Target: a mean nearest-neighbour distance of 1.5029 Å for InB5N6 (P-62m), tolerance 0.0005 Å. Variable: pressure. Calculations: PET-OMAD-S+D3(BJ) in UPET 0.3.1. The accessible settings are limited to 0, 2, 4 and 6 GPa.

The first run, at 0 GPa, gives 1.5123 Å. Value so far: too high. Known behaviour: pressure usually brings the atoms closer together. Next setting: 2 GPa, result 1.5089 Å.

A straight line through the last two runs reaches the target at about 5.5 GPa. The nearest available setting is 6 GPa, which gives 1.5031 Å. This satisfies the tolerance, so no further runs are needed. Total: three runs.